We search 8 crystals that contain sulfur for one with a longitudinal speed of sound of 5.016 km/s, within 0.100 km/s, and calculate each candidate in turn with PET-OMAD-S in UPET. Previous calculations supply the volume per atom for all candidates. We list them here.

| candidate | structure | volume per atom (Å³) |
|---|---|---|
| NaPt2S3 | R-3m | 20.197 |
| Ba4S3O | Pm-3m | 29.709 |
| FeS2 | Pa-3 | 12.587 |
| La4SeSO4 | C2/m | 19.953 |
| CsYS2 | R-3m | 27.880 |
| GaInSeS | P2_1 | 22.626 |
| Y3ScS4 | Pm-3m | 19.620 |
| Mg4TeSe2S | P3m1 | 26.823 |

The choice of candidates follows earlier results for crystals that contain sulfur, in which those with a larger volume per atom mostly show a lower longitudinal speed of sound. Our first calculation, for NaPt2S3, yields 2.894 km/s. Too low, so we pick FeS2, with a smaller volume per atom of 12.587 Å³, and get 8.028 km/s. We need a lower result, so we take La4SeSO4, with a larger volume per atom of 19.953 Å³. The calculation gives 4.954 km/s. So this crystal is the one we look for, found after three runs.